## Locating a target surface energy within a set of films that contain niobium

We sought which of 9 films that contain niobium has a surface energy of 2.45 J/m², within 0.06 J/m², calculating the surface energy one candidate at a time with PBEsol in Quantum ESPRESSO.

The following table collects the mean nearest-neighbour distances of the candidates, which are known from earlier calculations.

```
candidate           crystal structure    film  mean nearest-neighbour distance (Å)
TiNb3Al2Ru6(10-10)              P-3m1   7.5 Å                               2.5363
TiNbSi4(110)                     F222   8.3 Å                               2.4919
NbSi2(0001)                    P6_422   6.6 Å                               2.5788
NbP2(100)                        C2/m  15.4 Å                               2.4166
LaNbSi2O8(100)                  I-4m2   3.4 Å                               1.7247
Nb2WMo2(0001)                    R-3m   9.2 Å                               2.6165
NbMoN2(11-20)                   P-6m2   8.8 Å                               2.0850
Nb2CrCN2(010)                    Imm2   4.3 Å                               2.0433
NbC(10-10)                  NiAs type   8.0 Å                               2.1682
```

For films that contain niobium, earlier results indicate that the surface energy is mostly higher where the mean nearest-neighbour distance is larger. We use this to guide the choice. For the first candidate, TiNbSi4(110), the calculation gives 2.65 J/m². As the result is too high, NbP2(100) was taken next because of its smaller mean nearest-neighbour distance, 2.4166 Å, and it gives 2.45 J/m². This matches the target of 2.45 J/m² within the tolerance, so this crystal is the one in question.